Which of 11 crystals that contain nickel has a transverse speed of sound of 2.459 km/s, within 0.040 km/s? To answer this, candidates are calculated one after another using MACE-MPA-0 in MACE 0.3.16. The table below lists the known mean atomic mass of each candidate.

<table>
<tr><th>candidate</th><th>structure</th><th>mean atomic mass (u)</th></tr>
<tr><td>TaNiO4</td><td>Cmmm</td><td>50.61</td></tr>
<tr><td>HfFeNi</td><td>Imma</td><td>97.68</td></tr>
<tr><td>AlNi</td><td>P4/mmm</td><td>42.84</td></tr>
<tr><td>Co5Ni2Si2Ge2</td><td>P3m1</td><td>55.77</td></tr>
<tr><td>YCo4Ni</td><td>Cmmm</td><td>63.89</td></tr>
<tr><td>Fe2CoNi</td><td>Pmm2</td><td>57.33</td></tr>
<tr><td>Ni3PdGe4</td><td>Cc</td><td>71.63</td></tr>
<tr><td>MgNi2Ge</td><td>Heusler</td><td>53.58</td></tr>
<tr><td>NiCu2Pt</td><td>C2/m</td><td>95.22</td></tr>
<tr><td>Co2NiPdSi3Ge</td><td>Pm</td><td>54.98</td></tr>
<tr><td>CoNi2Pt</td><td>C2/m</td><td>92.85</td></tr>
</table>

In earlier work on crystals that contain nickel, those with a higher mean atomic mass were mostly found to have a lower transverse speed of sound. Candidates are picked with this in mind.

The first candidate is AlNi, whose transverse speed of sound comes out at 3.437 km/s. This is too high, so a crystal with a higher mean atomic mass comes next: CoNi2Pt, whose mean atomic mass is 92.85 u. It gives 2.813 km/s. The result lies above the target. The next choice, HfFeNi, has a higher mean atomic mass of 97.68 u and gives 2.460 km/s. With this the search is complete after three runs: this is the crystal required.